Finding a target bulk modulus among crystals that contain barium

I tried to identify which of 13 crystals that contain barium has a bulk modulus matching 140.33 GPa within 4.00 GPa. For this I ran MACE-MPA-0 calculations in MACE 0.3.16, one candidate at a time.

The following table shows the formation energy of the candidates, as known from earlier calculations.

```
candidate,structure,formation energy (eV/atom)
BaSrZrTiO6,Pmm2,-3.3087
BaLaZn2Ge2,P-6m2,-0.6034
BaO,rock salt,-2.5939
BaSrHfSnO6,P4/mmm,-2.9323
Ba2Zr3PbO9,P4/mmm,-3.0998
Ba4HfNb2SnO12,P4/mmm,-2.9147
BaTiNi2Sb2,R3m,-0.6064
BaSrCu2Ge6,Amm2,-0.3284
BaTa2PbO6,P4/mmm,-2.6151
Ba2YTaO6,P4/mmm,-3.1825
BaSr2Ti2SnO9,P3m1,-2.9544
BaZn3Pb2O6,C2,-1.5614
Ba2ZrRuO6,P4/mmm,-2.6201
```

My choice was guided by a trend in earlier results for crystals that contain barium: those with a higher formation energy mostly have a lower bulk modulus.

My first calculation was for BaSr2Ti2SnO9, with a result of 158.88 GPa. To bring the result down, I went to BaO, which has a higher formation energy (−2.5939 eV/atom). Its result was 63.84 GPa. A linear estimate from the last two results pointed to a formation energy of about −2.8840 eV/atom. I picked Ba4HfNb2SnO12, with −2.9147 eV/atom, as the closest remaining crystal and obtained 139.57 GPa. So this is the crystal I was searching for, and I stopped at this point.